This entry seeks the thickness of a film with (11-20) faces at which AlNi (R-3m) has a surface energy of 1.81 J/m². A deviation of 0.01 J/m² is accepted. The runs use EAM in LAMMPS. Only the settings 4.1, 5.5, 6.8 and 8.2 Å are available for runs.

A first calculation at 5.5 Å yields 1.74 J/m². The result is too low. A second point is needed to find the direction. At 8.2 Å the value is 1.72 J/m². The last change made matters worse. The setting 4.1 Å lies on the other side. It yields 1.81 J/m². This is close enough to the target. No further runs are needed.